Searching films that contain tantalum for a target ionisation energy

Which of 11 films that contain tantalum has an ionisation energy of 6.4 eV, within 0.1 eV? We calculate the ionisation energy one candidate at a time with r2SCAN in the unnamed plane-wave code. For each candidate, the band gap from earlier calculations is as follows.

```
candidate,crystal structure,film,band gap (eV)
LiTaO3(11-20),R3c,5.1 Å,4.4
Mg2TaN3(010),C2/m,13.9 Å,0.6
ScZrTaO6(100),P4_2nm,4.8 Å,4.4
TaInSe2S2(001),P2_1/c,6.3 Å,1.0
NaTaO3(11-20),R3c,11.0 Å,3.6
TaZn2N3(100),Cmc2_1,4.9 Å,2.3
Ta2O5(100),Cmmm,5.8 Å,2.8
TaAgS3(110),Cmcm,13.0 Å,0.3
ScTaO4(010),P2/c,17.0 Å,4.5
LuTaO4(010),Pc,15.1 Å,4.2
Li2TaSbO6(11-20),R-3,5.2 Å,3.3
```

For films that contain tantalum, earlier results mostly pair a larger band gap with a higher ionisation energy. Candidates are picked with this in mind.

1. First up is LiTaO3(11-20): 6.6 eV.
2. Above target, so we choose a smaller band gap. LuTaO4(010) (4.2 eV) gives 7.6 eV.
3. This run on LuTaO4(010) went the wrong way, showing that band gap is not the only factor. We continue the search. With the result too high, we turn to TaZn2N3(100), which has a smaller band gap (2.3 eV). Result: 5.6 eV.
4. A linear estimate based on the last two results gives a band gap of about 3.1 eV. Of the remaining crystals, Li2TaSbO6(11-20) is closest at 3.3 eV, and its result is 6.9 eV.
5. The linear estimate from the last two results is a band gap of about 2.9 eV. Ta2O5(100), with 2.8 eV, is nearest among those left and gives 6.4 eV.

With this result, the crystal that was looked for is found after five runs.